This section seeks, among 14 crystals of three elements, a crystal whose degree of spin polarisation near the Fermi level equals 62 % to within 4 %, with each candidate calculated in turn using PBEsol as implemented in CP2K 2026.2. Before these calculations were carried out, the crystal structures had been relaxed with a different method, r2SCAN. Each candidate's mean atomic mass is available beforehand and is given in the following table.

```
candidate	mean atomic mass (u)
LiCu2F6 (P321)	27.56
TaVN2 (P4/mmm)	64.98
NbCrN2 (P-6m2)	43.23
MnHO2 (Cmcm)	21.99
LiFeSb (P4/nmm)	61.52
MnPtAs (P4_2/mmc)	108.31
VMnO3 (R3c)	30.78
MnPtBi (P4_2/mmc)	153.00
SrCuO2 (Cmcm)	45.79
CaCoF6 (R-3m)	26.62
VHO2 (Cmcm)	20.99
MnFe3Co2 (P-3m1)	56.72
SrNiO2 (Cmcm)	44.58
AlFeCo2 (Heusler)	50.17
```

The choice of candidates is guided by earlier results for crystals of three elements, in which the degree of spin polarisation near the Fermi level is mostly lower where the mean atomic mass is higher.

Starting with TaVN2, the calculation gives a degree of spin polarisation near the Fermi level of 34 %. The result is too low, so a candidate with a lower mean atomic mass is needed, and NbCrN2, at 43.23 u, gives 74 %. A linear estimate based on the last two results suggests a mean atomic mass of about 49.76 u. Of the remaining crystals, AlFeCo2 (50.17 u) lies nearest to this, and its result is 64 %. This is accordingly the crystal that the search set out to find.